For WMoSeS3 (P3m1) I wanted the biaxial strain in the (0001) plane at which the mean nearest-neighbour distance reaches 2.4164 Å, within 0.0020 Å. I searched for it with PBE+D3(BJ) calculations in VASP. The settings are limited to -3, -1.5, 0, +1.5 and +3 %, so any run has to use one of them.

The search began at 0 %, with a result of 2.4252 Å. The value so far is too high. Since stretching a crystal usually moves its atoms apart, I moved to -1.5 %, which gave 2.4158 Å. Since this lies within the tolerance, no further runs were needed. The search took two runs in total.